## Tuning the mean nearest-neighbour distance of LaSb5O12 (R-3m) by biaxial strain in the (0001) plane

Calculations with PBEsol in Quantum ESPRESSO 7.5 were used to determine at which biaxial strain in the (0001) plane the mean nearest-neighbour distance of LaSb5O12 (R-3m) came to 2.011 Å, within 0.001 Å. Runs were possible at -2.4, -1.2, 0, +1.2 and +2.4 % and at no intermediate or further settings.

At +1.2 %, the first run gave 2.035 Å. Because stretching a crystal usually moves its atoms apart, and the value obtained so far was too high, the appropriate next setting was -1.2 %. It gave 2.020 Å.

Drawing a straight line through the last two results placed the target near -2.6 %. The closest setting available was -2.4 %, and it gave 2.011 Å. Since this fell within the tolerance, the search stopped after three runs.